Selecting from crystals of space group I4/mmm by maximum zone-centre phonon frequency without LO shift

Among 12 crystals of space group I4/mmm, which one has a maximum zone-centre phonon frequency without LO shift of 306.00 cm⁻¹ (within 20.00 cm⁻¹)? We compute candidates singly with SevenNet-l3i5 in SevenNet. Earlier calculations give the mean nearest-neighbour distance of each candidate, as the following table lists.

```
candidate,mean nearest-neighbour distance (Å)
Hf2Au,2.986
Ni4Ru5,2.545
NbPt8,2.781
Mg4Sb2O,2.394
Ca2VO4,2.029
Cs2AuF4,2.460
Sr4P2O,2.708
YScIn2N4,2.316
HfTi2C3,2.189
Co4Cu3Ag,2.548
TiTa2Cr2C5,2.092
Ca5Te4O,2.808
```

Among crystals of space group I4/mmm, a larger mean nearest-neighbour distance mostly goes with a lower maximum zone-centre phonon frequency without LO shift, according to earlier results. This guides our choice of candidates.

1. NbPt8 comes first. Its maximum zone-centre phonon frequency without LO shift is 205.75 cm⁻¹.
2. The result falls short of the target. Next comes Co4Cu3Ag, whose mean nearest-neighbour distance is smaller at 2.548 Å, and it yields 301.57 cm⁻¹.

The result satisfies the target 306.00 cm⁻¹, so the search ends here. It takes two runs.